**Search among crystals that contain zinc for a crystal with a given transverse speed of sound**

This search looked for a crystal among 14 crystals that contain zinc whose transverse speed of sound was 1.696 km/s to within 0.100 km/s. Each candidate was calculated separately with MACE-MPA-0 in MACE. For each candidate, the mean atomic mass was known beforehand:

| candidate | mean atomic mass (u) |
|---|---|
| Mg5ZnO6 (Cmmm) | 24 |
| Zn3HgTe2S2 (P3m1) | 90 |
| Mg2ZnCdAgAu (P-6m2) | 89 |
| ZrZnB2O6 (R-3) | 27 |
| Mg3ZnGe2O8 (R-3m) | 29 |
| Ca2Zn3O5 (R3m) | 36 |
| MgZnO2 (P3m1) | 30 |
| Mg6ZnCdO8 (C2/m) | 28 |
| ZnCoRuGe (F-43m) | 75 |
| LiLa2ZnTl2 (P-6m2) | 126 |
| ZnCdHg2S4 (P-42m) | 88 |
| Y3Zn2Pd (P4/mmm) | 84 |
| ZnBi2O6 (Pmn2_1) | 64 |
| ZnCdO2 (P4/mmm) | 52 |

In earlier results for crystals that contain zinc, a lower transverse speed of sound was mostly found where the mean atomic mass was higher. This trend guided the search.

1. The first calculation, for Ca2Zn3O5, gave 2.185 km/s.
2. The value was too high. The search moved to a higher mean atomic mass with ZnCdO2 (52 u), which gave 2.698 km/s.
3. The result for ZnCdO2 moved away from the target, against the rule of thumb, so mean atomic mass was not all that counted. The search continued. Since the last result exceeded the target, Y3Zn2Pd was tried next, as its mean atomic mass of 84 u was higher. It gave 2.269 km/s.
4. The result was above the target, so the next candidate had a higher mean atomic mass. This was Zn3HgTe2S2 (90 u), which gave 1.389 km/s.
5. Being too low, the value called for a crystal with a lower mean atomic mass. ZnCdHg2S4, at 88 u, was chosen and gave 1.749 km/s.

This crystal was accepted as the one sought, which ended the search.